Target: a volume per atom of 12.053 Å³ for ReMoO5 (Cc), within 0.030 Å³, reached by adjusting the biaxial strain in the (100) plane. Method: PBE, in VASP 6.6.1. Calculations are available only at the following settings: -2, -1, 0, +1 and +2 %.

At 0 %, the starting point, the calculation gives 11.870 Å³. So far the result is too low. It is known that stretching a crystal usually gives it more volume. The search therefore continues with +1 %, and the calculation returns 12.036 Å³. The result lies close enough to the target of 12.053 Å³, and the search stops after two runs.